Which of 10 crystals of three elements has a maximum zone-centre phonon frequency without LO shift of 346.08 cm⁻¹, within 20.00 cm⁻¹? I calculate the maximum zone-centre phonon frequency without LO shift candidate by candidate with PET-OMat-S in UPET.

Before starting, I collect the known mean nearest-neighbour distance of each candidate from earlier calculations in a table.

```
candidate         mean nearest-neighbour distance (Å)
CuRhMo2 (P4mm)                                 2.6345
In5BN6 (P31m)                                  1.9261
Al4GaP5 (R3m)                                  2.3838
Cd5PbS6 (Cm)                                   2.5856
LaHf3Bi5 (P-62m)                               2.8923
Zr3Hf2Pb (P-6m2)                               3.1421
La2V2O9 (C2/m)                                 1.9346
K3NaAg8 (P3m1)                                 3.0740
MnPdO2 (R-3m)                                  2.0160
HfCrN2 (P-6m2)                                 2.1116
```

Earlier results for crystals of three elements show that those with a larger mean nearest-neighbour distance mostly have a lower maximum zone-centre phonon frequency without LO shift. I use this to guide the choice of the next candidate. For the first candidate, In5BN6, the result is 758.48 cm⁻¹. The last value is too high. I continue with CuRhMo2, whose mean nearest-neighbour distance of 2.6345 Å is larger, and get 224.29 cm⁻¹. The linear estimate points to a mean nearest-neighbour distance of about 2.4730 Å. I take Al4GaP5, whose mean nearest-neighbour distance of 2.3838 Å is nearest among the remaining ones, and get 466.43 cm⁻¹. Linear estimate from the last two results: the target at a mean nearest-neighbour distance near 2.5084 Å. The closest remaining candidate is Cd5PbS6, with 2.5856 Å, and it yields 278.66 cm⁻¹. After four runs I end the search here. By the results so far and the rule I followed, the mean nearest-neighbour distance of the wanted crystal should lie between 2.3838 Å and 2.5856 Å. None of the remaining candidates has a value in that range. The nearest I came was 278.66 cm⁻¹, for Cd5PbS6.